Let's find which biaxial strain in the (10-10) plane brings the mean nearest-neighbour distance of Nb2CN (R-3m) to 2.1705 Å, within 0.0009 Å. The calculations use PBEsol in VASP 6.6.1. The set of possible runs is limited to -1.5, -0.75, 0, +0.75 and +1.5 %.

At 0 %, the first calculation comes out at 2.1876 Å.

The current value is too high. It is known that stretching a crystal usually moves its atoms apart. Following that, the next setting is −0.75 %, with a result of 2.1788 Å.

A linear estimate from the last two points puts the target near −1.46 %. So we go to −1.5 %, the closest available setting, and get 2.1702 Å.

This is close enough to the target of 2.1705 Å, and we can stop.